The question is this. At what pressure does the lattice parameter a of Be (hcp) reach 2.2253 Å, within 0.0040 Å? We answer it with PBEsol calculations in VASP 6.6.1. Bear in mind that the runs are limited to 0, 4, 8, 12 and 16 GPa.

To begin, we take 0 GPa. This yields 2.2568 Å. So far the value is too high. Since pressure usually shortens the lattice parameters, the search moves to 4 GPa. The result is 2.2330 Å.

That step went the right way but not far enough. We go further, to 8 GPa. This gives 2.2114 Å. Settings 4 GPa and 8 GPa sit next to each other. Their results lie either side of 2.2253 Å. Neither falls within the tolerance. The best available is 4 GPa, at 2.2330 Å. Drawing a line between the two results gives about 5.4 GPa.